We look for the strain along [001] under uniaxial stress that gives ScTlF4 (P4/mmm) a band gap of 4.41 eV, to within 0.01 eV, using PBE in CP2K. The setup allows runs at 0, +1, +2 and +3 % and at no other settings.

The run at 0 % gives 4.48 eV. The first run sits at an end of the available settings and comes out too high. That leaves settings on one side only. Next is +1 %, which gives 4.44 eV. From the last two runs a straight line gives roughly +1.8 %. We take +2 % as the nearest setting. Result: 4.41 eV. The result falls within the tolerance, and the search ends.